The aim is to find, among 12 crystals that contain germanium, a crystal whose band gap is 5.66 eV within 0.20 eV. We use HSE06 in VASP 6.6.1 and calculate one candidate at a time. The structures used here come from an earlier relaxation with PBEsol. The mean atomic mass is already known for every candidate and is listed below.

| candidate | structure | mean atomic mass (u) |
|---|---|---|
| WSiGe2O8 | P3m1 | 40 |
| TiGeTe4O12 | P-1 | 46 |
| Si4GeSn | P-1 | 51 |
| Si5Ge3 | Pmm2 | 45 |
| Cu4Hg2GeSnTe8 | Amm2 | 117 |
| Ru3MoGe4 | R3 | 86 |
| Ge6BiAs | R3m | 90 |
| Si3GeO8 | P2/m | 24 |
| CdGeAs2 | I-42d | 84 |
| Ge2Bi2Te5 | Cm | 133 |
| ZrPdGe | half-Heusler | 90 |
| GeSiO3 | cubic perovskite | 30 |

Earlier work on crystals that contain germanium shows that their band gaps mostly fall as their mean atomic masses grow, so the mean atomic mass of a candidate is a fair guide to its band gap.

The search begins with ZrPdGe. Its calculated band gap is 0.91 eV. Too low, so we pick a lower mean atomic mass. For Si3GeO8, with 24 u, we get 5.78 eV. The search ends here, since this crystal is the one sought.